### Screening films that contain selenium by ionisation energy

Among 14 films that contain selenium, we search for one whose ionisation energy is 6.13 eV within 0.05 eV. The candidates are calculated one by one with LDA, using VASP. Before these calculations, the structures were relaxed with a different method, r2SCAN. The candidates and their band gap, as known from earlier calculations, are these:

\begin{tabular}{lrrr}
\hline
candidate & crystal structure & film & band gap (eV) \\
\hline
ThSeO(100) & P4/nmm & 8.0 Å & 1.7 \\
CdHgTeSe(11-20) & P3m1 & 6.8 Å & 1.2 \\
InAgSe2(110) & I-42d & 4.3 Å & 1.8 \\
Mg2Zn2SeS3(11-20) & P3m1 & 9.9 Å & 2.3 \\
Cd3SeS2(100) & Imm2 & 8.4 Å & 1.4 \\
ZnHgSe2(11-20) & P3m1 & 8.3 Å & 1.1 \\
BeCd4Te3Se2(010) & Cm & 8.7 Å & 1.5 \\
In2CuAsSe2(100) & I-4m2 & 8.4 Å & 0.2 \\
Mg4Se3S(11-20) & P-6m2 & 8.9 Å & 2.1 \\
ZnPbSeS(10-10) & P6\_3mc & 10.2 Å & 1.1 \\
Cd5Te4Se(100) & I-4m2 & 9.1 Å & 1.2 \\
BeSe(110) & zinc blende & 3.7 Å & 3.4 \\
Zn4TeSe2S(100) & I-42m & 14.2 Å & 0.7 \\
Cd2TeSe(100) & Pmn2\_1 & 8.9 Å & 1.3 \\
\hline
\end{tabular}

Earlier results suggest a useful rule for films that contain selenium: those with a larger band gap mostly have a higher ionisation energy. The search followed this rule.

The search begins with CdHgTeSe(11-20). Its ionisation energy is 5.72 eV. The result is below the target. We therefore pick InAgSe2(110), whose band gap is larger at 1.8 eV, and obtain 6.10 eV. That matches the target of 6.13 eV, and the search stops after two runs.